**Determination of the strain along [1-100] under uniaxial stress at which GaN (wurtzite) attains a target mean nearest-neighbour distance**

The strain along [1-100] under uniaxial stress at which the mean nearest-neighbour distance of GaN (wurtzite) reaches 1.9533 Å, within 0.0006 Å, was sought by calculations at the WC level with Quantum ESPRESSO 7.5. No runs can be carried out except at -1, 0, +1 and +2 %.

The starting point was 0 %, for which 1.9479 Å was found. A value that is too low has been obtained up to this point. Since stretching a crystal usually moves its atoms apart, the setting +1 % is selected next, and the result is 1.9507 Å.

Drawing a straight line through the last two points yields about +1.9 % for the target. The next run was therefore performed at +2 %, giving 1.9535 Å. This lies within the tolerance, and the search is ended.